Finding the right share of Al replaced by Ga for a chosen band gap in AlN (single layer)

At what share of Al replaced by Ga does the band gap of AlN (single layer) reach 2.439 eV, to within 0.040 eV? Calculations with PBE in VASP answer the question. The calculations can only be run at a fixed set of settings, however: 0, 25, 50, 75 and 100 %.

A first calculation at 25 % comes out at 2.779 eV. Too high, then. Since one result says nothing about the direction of change, a further run follows at 0 %, producing 2.904 eV. A straight line through the last two runs reaches the target at about 93 %. The nearest available setting is 100 %, which gives 2.161 eV. The target lies between the results at 25 % and 100 %, so the next run is at 75 %, between the two. It gives 2.416 eV. This falls within the tolerance of the target, and the search ends after four runs. Between the runs, an interpolation puts exactly 2.439 eV at about 71.8 %.

The full sequence of calculations, as described above, is set out in the table below.

| share replaced (%) | band gap (eV) |
|---|---|
| 25 | 2.779 |
| 0 | 2.904 |
| 100 | 2.161 |
| 75 | 2.416 |